**Finding a crystal with a chosen band gap among crystals of space group P-1**

Which of 12 crystals of space group P-1 has a band gap of 0.6 eV, within 0.1 eV? To find out, I calculated the band gap with PBE in Quantum ESPRESSO 7.5 for one candidate after another. From earlier calculations I already have the mean nearest-neighbour distance of every candidate. They are listed here:

```
candidate    mean nearest-neighbour distance (Å)
Y2Sc4AlInN8                                2.231
Ca8SbAsP2I4                                3.008
HfNF                                       2.078
Hg2B2O5                                    1.515
MnP4                                       2.217
Zr2HfTiO8                                  2.028
YW6P4Cl4                                   2.487
MgZnO2                                     2.132
Al2SiO5                                    1.734
Na4SiO4                                    1.966
Cd2B2O5                                    1.567
RuP4                                       2.225
```

Among crystals of space group P-1, the earlier calculations mostly pair a larger mean nearest-neighbour distance with a smaller band gap. I applied this rule only to crystals of space group P-1 when choosing the next candidate.

1. I calculated Hg2B2O5 first. The result was 2.6 eV.
2. The value lies above the target, so I went on to HfNF, whose mean nearest-neighbour distance is larger (2.078 Å). It gave 3.0 eV.
3. The result for HfNF moved away from the target, against the rule of thumb, so the mean nearest-neighbour distance is not all that counts here. I carried on with the search regardless. To bring the value down, I turned to a crystal with a larger mean nearest-neighbour distance. That was YW6P4Cl4, at 2.487 Å, which gave 0.0 eV.
4. A straight line through the last two results puts the target at a mean nearest-neighbour distance of about 2.405 Å. Of the candidates left, Y2Sc4AlInN8 comes nearest with 2.231 Å, and it gave 0.7 eV.

That matches the target of 0.6 eV within the tolerance, which makes this crystal the one sought. The search took four runs.